The exercise asked at which biaxial strain in the (010) plane the in-plane stress of Ti2NiPtSi2 (Pmn2_1) reached −2.876 GPa, within 0.400 GPa. Calculations with SevenNet-l3i5 in SevenNet 0.13.0 were used to answer it. Runs could be carried out only at -1.5, -0.75, +0.75 and +1.5 %, so the search was restricted to these settings.

The search started with a run at −0.75 %, which gave −1.917 GPa. The result so far was too high. Since more stretching needs more tensile stress, the next run used −1.5 %, which gave −3.885 GPa. The runs for −1.5 % and −0.75 %, neighbours among the available settings, lay on either side of −2.876 GPa. Both were outside the tolerance, so no setting was found. The nearer result was −1.917 GPa for −0.75 %. Along a straight line between the two results, the target would have been reached at about −1.12 %.